## Searching crystals that contain indium for a target band gap

To find a crystal with a band gap of 0.44 eV (tolerance 0.10 eV) among 11 crystals that contain indium, we calculated candidates individually with r2SCAN+rVV10 in VASP 6.6.1. Structural relaxation had been carried out beforehand with PBEsol.

The mean atomic mass of each candidate is already known and listed below.

| candidate | structure | mean atomic mass (u) |
|---|---|---|
| In4Au | C2/m | 131.25 |
| GaIn2As3 | Imm2 | 87.35 |
| YScInN3 | P3m1 | 48.45 |
| Al2GaIn3As3N3 | Cm | 61.24 |
| Al4GaInN6 | Cm | 31.38 |
| GaInO3 | P6_3/mmc | 46.51 |
| ScGa2InO6 | R3 | 39.52 |
| AlGaInSb3 | P3m1 | 96.13 |
| InAg7Se4 | C2/m | 98.82 |
| InGaZnO4 | R3m | 44.85 |
| InP | wurtzite | 72.90 |

Among crystals that contain indium, a higher mean atomic mass has mostly gone with a smaller band gap in earlier results. The search was guided by this relation.

Starting with GaInO3, we obtain a band gap of 2.13 eV. Next, GaIn2As3 was chosen for its higher mean atomic mass of 87.35 u, since the previous value was too high. It yields 0.25 eV. From the last two results, a straight line meets the target at a mean atomic mass of roughly 83.22 u. Among those left, InP is nearest with 72.90 u, and its result is 1.15 eV. With the results in hand and the search rule applied, the wanted crystal is expected to have a mean atomic mass between 72.90 u and 87.35 u. Among the candidates not yet tried, none lies in that range, and the search therefore ends here. The closest value was found for GaIn2As3, namely 0.25 eV.